I tried to determine the strain along [110] under uniaxial stress at which Ti3NbN4 (P4/mmm) reaches a density of 6.01 g/cm³, allowing a deviation of 0.01 g/cm³. All runs were done with SevenNet-l3i5 in SevenNet. Only -1.2, 0, +1.2 and +2.4 % could be used as settings in my runs.

I started at 0 % and got 6.08 g/cm³.

The value so far was too high. Since stretching a crystal usually lowers its density, I moved to +2.4 %, which gave 6.01 g/cm³. That is close enough to the target of 6.01 g/cm³, and the search ended after two runs.